## Searching crystals of space group Fd-3m for a wanted band gap

Here we search 8 crystals of space group Fd-3m for one whose band gap comes to 3.0 eV within 0.1 eV. Calculations with r2SCAN+D3(BJ) in VASP are run for one candidate at a time. The following table gives, for each candidate, the mean nearest-neighbour distance found in earlier calculations.

```
candidate  mean nearest-neighbour distance (Å)
P2O3                                      1.65
Sb2O3                                     1.99
MoO2                                      2.04
Si3N4                                     1.80
In2Ge2O7                                  1.94
SnS2                                      2.57
Bi2O3                                     2.12
As2O3                                     1.81
```

Among crystals of space group Fd-3m, earlier results show that the band gap is mostly smaller when the mean nearest-neighbour distance is larger. This guided which candidate we tried. Our first choice is SnS2, with a calculated band gap of 1.5 eV. Since we are below the target, we look for a smaller mean nearest-neighbour distance. For Bi2O3 it is 2.12 Å, and the result is 3.0 eV. This crystal is therefore the one we set out to find, with 3.0 eV as the target, and no further candidates needed checking.